At what thickness of a film with (10-10) faces does CdTe (wurtzite) reach an electron affinity of 3.79 eV, to within 0.03 eV? Calculations with HSE06@PBE in GPAW 26.7.0 can settle this. The crystal structures were relaxed beforehand with PBEsol, not with the method used for these values. You can't pick an arbitrary value here. Runs are possible only at 4, 7.9, 11.9 and 15.9 Å.

At 4 Å the result is 3.25 eV. Since the opening run sat at an extreme of the available settings and fell short, there is only one direction left to go. The next choice is therefore 7.9 Å, which gives 3.58 eV. That step went the right way but not far enough, so the next run is further on, at 11.9 Å. It gives 3.70 eV. We moved toward the target but didn't reach it, so I continued to 15.9 Å, which gives 3.80 eV. The result is within the tolerance around the target, which ends the search after four runs.